## Determination of the share of Li replaced by Na that yields a prescribed lattice parameter b in Li3BrCl2 (Immm)

The share of Li replaced by Na at which the lattice parameter b of Li3BrCl2 (Immm) reaches 5.705 Å, within 0.010 Å, is sought here by calculations with PBEsol in VASP 6.6.1. The settings considered here are restricted to 0, 16.7, 50, 83.3 and 100 %.

The first run, at 16.7 %, yields 5.332 Å. Since the value is too low and the direction of change is not yet known, a second calculation is carried out at 50 %, yielding 5.416 Å.

The change was in the correct direction but insufficient. A run further on, at 100 %, yields 5.730 Å. Since the target is bracketed by the runs at 50 % and 100 %, an intermediate setting, 83.3 %, is chosen. It yields 5.668 Å. The target of 5.705 Å lies between the results for the neighbouring settings 83.3 % and 100 %, but neither result falls within the tolerance. The closest is 100 %, with 5.730 Å. Linear interpolation between the two results places the target at about 93 %.